# Biaxial strain in the (001) plane and the mean nearest-neighbour distance of HfTiNb2N4 (P2/m)

MACE-MPA-0 calculations in MACE locate the biaxial strain in the (001) plane that gives HfTiNb2N4 (P2/m) a mean nearest-neighbour distance of 2.179 Å, within 0.001 Å. The setup permits calculations at -1.5, -0.75, 0, +0.75 and +1.5 % and at no other settings.

The search begins at +1.5 %, which gives 2.185 Å. The current result is too high, and stretching a crystal usually moves its atoms apart. The search therefore tries 0 % next and obtains 2.174 Å. A straight line through the last two runs reaches the target at about +0.68 %. The nearest available setting is +0.75 %, which gives 2.179 Å. That meets the target of 2.179 Å within the tolerance, and the search stops.